**Searching crystals of space group R3m for a target density of states near the Fermi level**

The task is to find which of 8 crystals of space group R3m has a density of states near the Fermi level of 0.19 states/eV per atom, to within 0.01 states/eV per atom. We work through the candidates one by one. The calculations use r2SCAN in VASP. Below is the volume per atom of each candidate. These numbers are from earlier calculations.

| candidate | volume per atom (Å³) |
|---|---|
| ScNbCS | 14.387 |
| HfTaCN | 11.414 |
| Ti2Al3PtRu4 | 13.874 |
| InAuSe2 | 22.822 |
| HfTiNb2Si4 | 17.351 |
| NiCu2Ag3Sn2 | 16.281 |
| Ga5Sb3As2 | 26.417 |
| SiSn2Pb | 32.683 |

Earlier results for crystals of space group R3m show a trend. Those with a larger volume per atom mostly have a lower density of states near the Fermi level. I used this to choose the next candidate.

1. First we calculate HfTiNb2Si4. It gives 0.57 states/eV per atom.
2. That value is too high. We move to a larger volume per atom and take SiSn2Pb, whose volume per atom is 32.683 Å³. The result is 0.09 states/eV per atom.
3. That value is too low. We move to a smaller volume per atom and take Ga5Sb3As2, whose volume per atom is 26.417 Å³. The result is 0.02 states/eV per atom.
4. Ga5Sb3As2 did not behave as expected. Its result is further from the target. This shows that volume per atom is not the only factor. We keep searching. Since the result is too low, we look for a smaller volume per atom. InAuSe2 has 22.822 Å³. Its result is 0.19 states/eV per atom.

This is within the tolerance of the target. So this is the crystal we were looking for.